This section shows how the pressure needed for a minimum direct gap of 3.790 eV in KHf2AsO6 (Amm2) can be found by calculation. We accept a deviation of 0.010 eV and use PBEsol in VASP. The available settings are limited to 0, 3, 6 and 9 GPa, and the answer must be sought among these.

To begin with, we try 9 GPa, and the result is 3.857 eV.
Since the first run sat at the edge of the available settings and its value was too high, the remaining settings all lie on one side. Of these, 6 GPa is tried next and gives 3.810 eV.
The direction was correct, but the target has not yet been reached. Continuing to 3 GPa, we obtain 3.760 eV.
The results for 3 GPa and 6 GPa bracket the target of 3.790 eV, and there is no setting between them. Neither result lies within the tolerance. The best we can report is 6 GPa, which gives 3.810 eV, together with a linear estimate of about 4.8 GPa for the setting that would meet the target.